Matching a required maximum zone-centre phonon frequency without LO shift within a set of crystals that contain silver

Search over 11 crystals that contain silver for a maximum zone-centre phonon frequency without LO shift of 877 cm⁻¹, to within 30 cm⁻¹. Calculations: PET-MAD-S 1.6 in UPET, one crystal at a time.

The mean atomic mass of each candidate is already known:

| candidate | mean atomic mass (u) |
|---|---|
| InCd2AgS4 (Pmn2_1) | 72.0 |
| ZnAgPt2 (Pmmm) | 140.9 |
| Mg2AgSb (Heusler) | 69.6 |
| AlAgW2O8 (C2/c) | 52.5 |
| Ag2Pb (antifluorite) | 141.0 |
| SrCuAgSi (R3m) | 71.8 |
| LaAg3B2 (P6/mmm) | 80.7 |
| Ga2InAg3C3 (P-62m) | 68.2 |
| Li2AgHF2 (P-3m1) | 26.8 |
| AlAgTe2 (I-42d) | 97.5 |
| AlCuAg2 (I-4m2) | 76.6 |

In earlier results for crystals that contain silver, a lower maximum zone-centre phonon frequency without LO shift was mostly found together with a higher mean atomic mass. This steers the choice.

First candidate: Mg2AgSb, maximum zone-centre phonon frequency without LO shift 195 cm⁻¹. The value is too low, so the next pick has a lower mean atomic mass. Li2AgHF2, with 26.8 u, gives 1010 cm⁻¹. Too high, so next a crystal with a higher mean atomic mass: AlAgW2O8 (mean atomic mass 52.5 u), which gives 879 cm⁻¹. This is the crystal sought (target 877 cm⁻¹). Search stopped after three runs.